To find which of 8 crystals of space group I4/mmm has an elastic constant C44 within 6 GPa of 37 GPa, I calculated the candidates in turn with PET-MAD-S 1.6+D3(BJ), using UPET. From earlier calculations, the formation energy of each candidate is already known:

```
candidate	formation energy (eV/atom)
CsRb4Ca2As3	-0.74
YSc4N5	-2.21
Cs4RbCa2As3	-0.73
Ca4CI4	-1.30
Sc4GaN5	-1.88
Cs5Ca2As3	-0.74
Ca4CBr4	-1.64
Sc4AlN5	-2.09
```

For crystals of space group I4/mmm, previous results suggest that a higher formation energy tends to mean a lower elastic constant C44, and I picked candidates accordingly. The first crystal I calculated was CsRb4Ca2As3, which gave 12 GPa. As the last result was too low, the search moved to a lower formation energy and took Ca4CI4 (−1.30 eV/atom), giving 30 GPa. Joining the last two results with a straight line, I expected the target at a formation energy of roughly −1.52 eV/atom. So I took Ca4CBr4 (−1.64 eV/atom) and got 34 GPa. That makes this the crystal I was after, matching 37 GPa closely enough.